# Searching crystals of space group F-43m for a wanted Young's modulus

Let's search 11 crystals of space group F-43m for one whose Young's modulus comes to 345.6 GPa, within 9.0 GPa, calculating one candidate at a time with PBEsol in VASP 6.6.1. Here is the volume per atom for every candidate, taken from earlier calculations:

| candidate | volume per atom (Å³) |
|---|---|
| ZrSi5N8 | 9.200 |
| Li2AuGe | 14.503 |
| LiGaInPt | 15.810 |
| TiAlWMo | 15.290 |
| Li2ZnIr | 12.975 |
| Li2CdIr | 15.127 |
| LaTiAlPbO6 | 11.376 |
| TiCu4Ru | 12.325 |
| Mg4SiGeO8 | 9.743 |
| HfGeO4 | 25.136 |
| Hf5GeN8 | 12.468 |

So for crystals of space group F-43m, earlier results say the volume per atom and the Young's modulus mostly move in opposite directions. A larger volume per atom tends to mean a lower Young's modulus, and we pick on that basis.

The search opens with Li2CdIr, with a Young's modulus of 55.1 GPa. This undershoots. The search turns to ZrSi5N8, whose volume per atom is smaller at 9.200 Å³. The result is 350.8 GPa. So the search is over, since this crystal is the one being looked for.